The aim was to find which of 11 crystals that contain carbon had a Debye temperature of 297 K, within 20 K. The Debye temperature was calculated for one candidate at a time with MACE-MPA-0 in MACE. Each candidate's mean atomic mass was known beforehand, as listed here.

```
candidate           mean atomic mass (u)
SiGe2C3 (Cm)                        34.9
Si5GeSn2C2 (Cm)                     47.4
Ta4NbV3C4 (Pm)                      84.8
Zr3CN2 (I4/mmm)                     52.3
Ta2SiC (Pmm2)                      100.5
Si12GeSnC10 (Amm2)                  27.0
Hf4TiCN4 (R3m)                      83.0
ZrTaSiC (P4/mmm)                    78.1
TaSiC2 (P-4m2)                      58.3
SrCaC2O6 (R-3)                      24.8
Ti6C5 (C2/m)                        31.6
```

The choice of the next candidate was guided by earlier results for crystals that contain carbon: in these, a higher mean atomic mass was mostly found together with a lower Debye temperature. SiGe2C3 was taken as the first candidate. Its Debye temperature was 535 K. The value exceeded the target, so the search moved to a higher mean atomic mass, taking TaSiC2 (58.3 u). It gave 328 K. The result was above the target, and the next candidate was chosen with a higher mean atomic mass. This was Hf4TiCN4 (83.0 u), which gave 524 K. The result for Hf4TiCN4 moved away from the target, against the rule of thumb, so the mean atomic mass was not all that mattered. The search continued. Since the value was too high, Ta2SiC was calculated next, as its mean atomic mass of 100.5 u was higher. The result was 292 K. This was the crystal that had been looked for, and the search ended after four runs.